Finding the strain along [0001] under uniaxial stress that gives TaS2 (R3m) the wanted density

We want to find the strain along [0001] under uniaxial stress at which TaS2 (R3m) has a density of 7.01 g/cm³, within 0.01 g/cm³. The runs are done with optB88-vdW in CP2K 2026.2. Keep in mind that calculations are available only at -3, -2, -1 and 0 %, so the answer has to be one of these settings.

The calculation at 0 % comes out at 6.94 g/cm³. So far the result is too low. Recall that stretching a crystal usually lowers its density. Following that, we try -2 % next and obtain 7.07 g/cm³. The linear estimate through the last two runs is about -1.1 %. At -1 %, the nearest setting available, the result is 7.00 g/cm³. The target is met within the tolerance, and the search is complete.